FeCoB2 (P2_1/m): setting the maximum atomic spin moment with the strain along [001] under uniaxial stress

We want to find the strain along [001] under uniaxial stress at which FeCoB2 (P2_1/m) has a maximum atomic spin moment of 1.14 μB, give or take 0.01 μB. To find it, we run PBE calculations in VASP. For the geometry, we relied on structures that had already been relaxed with PBEsol. The available settings are limited to 0, +1.5, +3 and +4.5 %.

Our first try is at 0 %, which gives 1.04 μB.

The value from the first run, made at one end of the range of settings, is too low. The remaining candidates all lie on one side of it. Taking +3 % next, we get 1.12 μB.

Still short of the target, though closer. Going further, to +4.5 %, we obtain 1.15 μB.

The result is close enough to the target, so we are done after three runs.